At which thickness of a hydrogen-capped film with (10-10) faces does the ionisation energy of SiC (wurtzite) come to 5.68 eV, within 0.01 eV? I answered this with HSE06@PBE calculations in GPAW. The geometries were relaxed with PBEsol in a separate step before I ran these calculations. The available settings are 5.3, 8, 10.7 and 13.3 Å. No runs are possible between or beyond these values.

The search began at 8 Å, with a result of 5.59 eV. The value is too low, and one run alone does not show the direction. A second run at 13.3 Å gave 5.53 eV. The last step went the wrong way, so I tried 5.3 Å, on the other side. It gave 5.68 eV. Since this lies within the tolerance, no further runs were needed. The search took three runs in total.